Problem: which of 11 crystals of two elements has a density of 5.39 g/cm³, within 0.20 g/cm³? The density is calculated for one candidate at a time with PBE in VASP.

The table gives the known mean atomic mass of the candidates.

```
candidate	structure	mean atomic mass (u)
GaAs	rock salt	72.32
BAs	P4_12_12	42.87
Zr2Ta	antifluorite	121.13
As3I	P4/mmm	87.92
LiAl2	P6/mmm	20.30
Zr3S2	Cmc2_1	67.56
PbAs	zinc blende	141.06
BeTe	P4_2/mnm	68.31
Rb3W	Cu3Au type	110.06
Be2H3	Fd-3m	4.21
LiF	P3_121	12.97
```

Here we rely on earlier results for crystals of two elements, in which a higher mean atomic mass mostly goes together with a higher density. A first calculation on LiF returns 2.13 g/cm³. As the value falls short of the target, the next candidate should have a higher mean atomic mass. This is GaAs, at 72.32 u, which gives 6.09 g/cm³. Drawing a straight line through the last two points suggests a mean atomic mass of roughly 61.83 u. We take Zr3S2, with 67.56 u, and obtain 5.49 g/cm³. This is the crystal we were looking for, so the search ends.